**Finding the pressure that gives Sc (hcp) a chosen Fermi velocity**

What pressure gives Sc (hcp) a Fermi velocity of 2.523 ×10⁵ m/s, within 0.010 ×10⁵ m/s? PBEsol calculations in VASP 6.6.1 provide the answer. Calculations are available only at 0, 1.5, 3 and 6 GPa.

A first run at 3 GPa yields 2.602 ×10⁵ m/s. A second run is needed to find the direction, as the value is too high. At 6 GPa it gives 2.742 ×10⁵ m/s. By a straight line through the last two points the target lies at about 1.3 GPa. The run at 1.5 GPa, nearest to it, gives 2.529 ×10⁵ m/s. That is close enough to 2.523 ×10⁵ m/s. The search needed three runs in all.